At which share of Re replaced by Os does the lattice parameter a of Re (hcp) reach 2.738 Å, within 0.001 Å? We answer this with PET-OMAD-S calculations in UPET. We can run the calculation only at 0, 12.5, 50, 87.5 and 100 %.

We start the search at 87.5 %, which gives 2.730 Å.

We are below the target but cannot yet tell which way to move, so we calculate at 100 % as well. This gives 2.728 Å.

A linear estimate from the last two runs places the target near 37 %. We run at 50 %, the closest available setting, and obtain 2.738 Å.

The value falls within the tolerance, which concludes the search.